# Matching a target density of states near the Fermi level among films with (11-20) faces that contain carbon

The aim is to find, among 15 films with (11-20) faces that contain carbon, one with a density of states near the Fermi level of 0.379 states/eV per atom, give or take 0.010 states/eV per atom. Candidates are calculated one by one with PBE in the unnamed code.

The table below shows each candidate's mean nearest-neighbour distance, as found in earlier calculations.

```
candidate          crystal structure   film  mean nearest-neighbour distance (Å)
TiWCN(11-20)                    P3m1  8.7 Å                                2.088
HfNbAlC(11-20)                 P-3m1  6.4 Å                                2.273
TaNbCN(11-20)                    R3m  6.3 Å                                2.093
TiNbAlC(11-20)                P6_3mc  7.7 Å                                2.256
Si3GeSn2C4(11-20)               P3m1  5.2 Å                                1.956
HfVWC3(11-20)                   P3m1  6.3 Å                                2.031
Si3SnC2(11-20)                  P3m1  5.3 Å                                1.950
VSi3C4(11-20)                   P3m1  4.7 Å                                1.832
Ti4Al2CN(11-20)                P-3m1  7.6 Å                                2.215
Hf3NbC4(11-20)                  R-3m  4.9 Å                                2.224
TaSi2SnC2(11-20)                P3m1  9.3 Å                                2.038
WC(11-20)                   wurtzite  9.4 Å                                1.993
HfTaC2(11-20)                   R-3m  9.7 Å                                2.177
TiTaC2(11-20)                   R-3m  9.4 Å                                2.134
GePb4C3(11-20)                  P3m1  5.9 Å                                2.037
```

Earlier results for films with (11-20) faces that contain carbon show that those with a larger mean nearest-neighbour distance mostly have a higher density of states near the Fermi level, which helps guide the choice.

The search opens with Hf3NbC4(11-20), and the result is 0.439 states/eV per atom. Too high, so the next pick has a smaller mean nearest-neighbour distance. That is HfTaC2(11-20), at 2.177 Å, and it comes out at 0.381 states/eV per atom. This crystal fits the target, and the search ends here.